Looking among crystals of two elements for a given shear modulus

I go through 11 crystals of two elements one by one, calculating the shear modulus with rev-vdW-DF2 in CP2K, until one is within 5.0 GPa of 225.4 GPa. I collect the volume per atom of each candidate from earlier calculations in the table below.

| candidate | structure | volume per atom (Å³) |
|---|---|---|
| WN | wurtzite | 11.704 |
| AlN | rock salt | 8.402 |
| MoB2 | P6/mmm | 8.834 |
| PtSi2 | Pnnm | 16.244 |
| IrO2 | rutile | 10.696 |
| GaAs | zinc blende | 23.815 |
| LuAl3 | Cu3Au type | 18.158 |
| CdS | rock salt | 20.890 |
| NbP | I4_1md | 15.979 |
| HfOs | CsCl type | 16.893 |
| RuSb2 | Pnnm | 22.371 |

In earlier results for crystals of two elements, volumes per atom and shear moduli mostly move in opposite directions, a larger volume per atom with a lower shear modulus. That guides which candidate I try.

I begin with HfOs and get 124.8 GPa.

Since the value is too low, I pick AlN, whose volume per atom is smaller at 8.402 Å³. Result: 222.3 GPa.

This crystal meets the target of 225.4 GPa, and the search is over.